**Target lattice parameter b for Ge3Sn3N8 (Imm2) and the share of Ge replaced by Si that yields it**

This entry searches for the share of Ge replaced by Si at which Ge3Sn3N8 (Imm2) has a lattice parameter b of 6.0809 Å, within 0.0070 Å. All runs use HSE06 in the unnamed plane-wave code. Runs are available only at 0, 33.3, 66.7 and 100 %.

Run 1 at 100 % gives 5.9946 Å.

First run: extreme setting, value too low. Remaining settings lie on one side. Run at 33.3 % gives 6.0854 Å.

This meets the target of 6.0809 Å. No further runs.